### A wanted electron affinity and where to find it among films that contain chlorine

The question is which of 10 films that contain chlorine has an electron affinity of 5.434 eV within 0.090 eV. To answer it, we calculate the electron affinity with SCAN in VASP 6.6.1, taking the candidates one by one. All crystal structures had first been relaxed with PBEsol, and the calculations were then carried out on those structures. From earlier calculations we already know the band gap of each candidate, as listed in the following table.

```
candidate        crystal structure                    film  band gap (eV)
KTlCl2(10-10)                P-3m1                  15.0 Å           4.13
Mg3H2I2Cl2(100)                  –   7 Å, I at the surface           2.87
Mg2AsCl(11-20)                 R3m                   4.4 Å           2.02
NaCl(001)                rock salt                  11.2 Å           5.91
Mg3H2Cl4(100)                    –  7 Å, Cl at the surface           5.05
Na4H2ICl(11-20)                  –   7 Å, I at the surface           3.88
RbGeCl3(100)                P2_1/m                   5.5 Å           4.29
LiInAsCl(11-20)                R3m                   4.2 Å           2.39
Rb2PdCl6(111)                Fm-3m                  17.1 Å           1.59
Na2HCl(11-20)                    –  7 Å, Cl at the surface           3.91
```

For films that contain chlorine, earlier results suggest that the band gap and the electron affinity tend to move in opposite directions: a larger band gap mostly comes with a smaller electron affinity. This helps us choose among the candidates. Our first choice is NaCl(001), for which we obtain 1.165 eV. To raise the result, a candidate with a smaller band gap is selected: Rb2PdCl6(111) (1.59 eV), giving 5.434 eV. This crystal thus meets the target of 5.434 eV within the tolerance, and the search is complete after two runs.